From a set of 8 crystals that contain germanium, a crystal with a maximum zone-centre phonon frequency without LO shift of 265.6 cm⁻¹, allowing a deviation of 20.0 cm⁻¹, is to be found. Each candidate is calculated individually in MACE 0.3.16 at the MACE-MPA-0 level. The volume per atom of each candidate, known from earlier calculations, is listed below.

```
candidate   structure  volume per atom (Å³)
TiCoSi2Ge2        R3m                  15.5
SiGe2C3            Cm                  12.1
GeBi2Te2S2         Cm                  31.2
TaPtGe         P4/nmm                  17.2
Re3Ge           Pm-3n                  14.7
NiWGe          P4/nmm                  13.4
BaSrZrGeO6      F-43m                  13.3
KGe2BiO6        I-42m                  11.5
```

Earlier results for crystals that contain germanium show that those with a larger volume per atom mostly have a lower maximum zone-centre phonon frequency without LO shift. This is used to guide the choice of candidates.

A first calculation is made for SiGe2C3, yielding 795.3 cm⁻¹.

This result is above the target, so a crystal with a larger volume per atom is taken next: GeBi2Te2S2, whose volume per atom is 31.2 Å³. It gives 266.6 cm⁻¹.

With this result inside the tolerance, the crystal is identified as the one sought, after two runs.